Calculations with rev-vdW-DF2 in VASP were used to find the pressure that brings the lattice parameter a of GeO (P4/nmm) to 3.5880 Å within 0.0008 Å. Within this data set, the setting takes the values 0, 0.5, 1 and 1.5 GPa only.

A first run was made at 0 GPa. It gives 3.6045 Å. Because pressure usually shortens the lattice parameters and the present value is too high, setting 0.5 GPa was taken next. It gave 3.5985 Å. A straight line through the last two runs reaches the target at about 1.38 GPa. The nearest available setting is 1.5 GPa, which gives 3.5875 Å. This is within the tolerance, and the search ends after three runs.